We look for an electron affinity of 3.0 eV, within 0.1 eV, among 8 films with (11-20) faces. Each candidate is calculated in turn with PBE in Quantum ESPRESSO. Here are the band gaps of all candidates, taken from earlier calculations.

| candidate | crystal structure | film | band gap (eV) |
|---|---|---|---|
| Sr2ClF3(11-20) | R3m | 6.3 Å | 4.722 |
| AlGaIn2Sb4(11-20) | R3m | 4.6 Å | 1.118 |
| Pb2PF(11-20) | R-3m | 4.2 Å | 1.095 |
| Ge3Sn(11-20) | P3m1 | 4.2 Å, H-capped | 2.411 |
| Sn4PbTe2S3(11-20) | R3m | 4.3 Å | 1.211 |
| B2PN(11-20) | P3m1 | 7.2 Å | 1.034 |
| CuAuI2(11-20) | P3m1 | 4.4 Å | 1.663 |
| ZnCd3HgTe5(11-20) | R3m | 9.2 Å | 1.198 |

Earlier results for films with (11-20) faces show that those with a larger band gap mostly have a smaller electron affinity. This guides the choice of the next candidate.

The search begins with ZnCd3HgTe5(11-20), whose electron affinity is 4.0 eV.

Above the target. Next is Ge3Sn(11-20), with a band gap of 2.411 eV, which is larger. The calculation gives 2.9 eV.

This crystal is the one that was looked for, so the search stops here.